Among 11 crystals of three elements, the one with a band gap of 1.42 eV, within 0.20 eV, was sought. The band gap was calculated for one candidate at a time at the PBE+D3(BJ) level with CP2K 2026.2. The crystal structures had been relaxed beforehand with PBEsol. For each candidate, the mean atomic mass is already known and is given in the table below.

```
candidate         mean atomic mass (u)
Hg6Si2O7 (C2/m)                     91
AlInAs2 (P-6m2)                     73
Li2HCl (P4/mmm)                     13
MgZnF4 (I4_1md)                     28
SrIn2Ag (P4/mmm)                   106
MgZn5O6 (C2)                        37
LiGaS2 (P2_1)                       35
CaHgI3 (R3c)                       124
In6Au2Bi (P-3m1)                   144
Ga2InN3 (R3)                        49
ZnCdTe2 (P3m1)                     108
```

Earlier results for crystals of three elements show that those with a higher mean atomic mass mostly have a smaller band gap. This trend was used to guide the choice of candidates.

1. The search was started with ZnCdTe2, giving 0.82 eV.
2. A crystal with a lower mean atomic mass was required, since the result was too low. For Hg6Si2O7, with 91 u, the calculation yielded 1.32 eV.

Agreement within the tolerance was thereby obtained, and the search among the crystals was ended after two runs.